## Searching crystals of the Cu3Au type for a target linear thermal expansion coefficient at 300 K

To find a linear thermal expansion coefficient at 300 K of 19.58 ×10⁻⁶/K within 0.50 ×10⁻⁶/K among 13 crystals of the Cu3Au type, the candidates are calculated one by one with PBEsol in VASP 6.6.1.

The table below lists the bulk modulus of every candidate, taken from earlier calculations.

```
candidate  bulk modulus (GPa)
YPb3                    56.56
AgIr3                  300.45
Ni3Pb                  168.65
Ni3Si                  239.46
Zr3Al                  106.19
CuAu3                  172.98
Ni3Ge                  217.46
Ni3Sn                  188.89
TiRh3                  260.66
PdPt3                  269.49
LiGa3                   54.61
MgPd3                  152.49
YPd3                   146.52
```

Among crystals of the Cu3Au type, a higher bulk modulus mostly goes with a smaller value of linear thermal expansion coefficient at 300 K, according to earlier results. The search makes use of this.

1. The search starts with Ni3Si, whose linear thermal expansion coefficient at 300 K comes out as 10.70 ×10⁻⁶/K.
2. Too low a value calls for a lower bulk modulus, so Zr3Al (106.19 GPa) follows. It gives 8.25 ×10⁻⁶/K.
3. Contrary to the rule of thumb, Zr3Al lies further from the target than the previous candidate. Other factors besides the bulk modulus evidently matter, and the search goes on. To raise the value, the next candidate is LiGa3, with a lower bulk modulus of 54.61 GPa. Its result is 29.09 ×10⁻⁶/K.
4. The last two results, joined by a straight line, point to a bulk modulus of about 78.15 GPa. YPb3, with 56.56 GPa, is the closest remaining candidate and gives 19.70 ×10⁻⁶/K.

This crystal fulfils the condition, which concludes the search.